The search concerns 8 crystals of space group R3. The aim is to find one with a minimum direct gap of 2.88 eV ± 0.07 eV, calculating the candidates one at a time with B3LYP in VASP. The crystal structures were relaxed beforehand with PBE. The candidates and their known mean atomic masses are listed here.

```
candidate  mean atomic mass (u)
Ca2ZrHfS6                  54.2
Zn2GeSnO6                  41.8
ScAl2BiO6                  40.4
Mg2GeSnO6                  33.6
MgTi2GeO6                  28.9
MgSi2GeO6                  24.9
Cd2GeSnO6                  51.2
MgGeSn2O6                  43.0
```

Among crystals of space group R3, a higher mean atomic mass has mostly gone with a smaller minimum direct gap in earlier results. The choice of candidates follows this. The first candidate is ScAl2BiO6. Its minimum direct gap comes out as 4.72 eV. This is too high, so a crystal with a higher mean atomic mass is next: Ca2ZrHfS6, with 54.2 u. It gives 2.88 eV. The result matches the target of 2.88 eV within the tolerance. This crystal is the one looked for.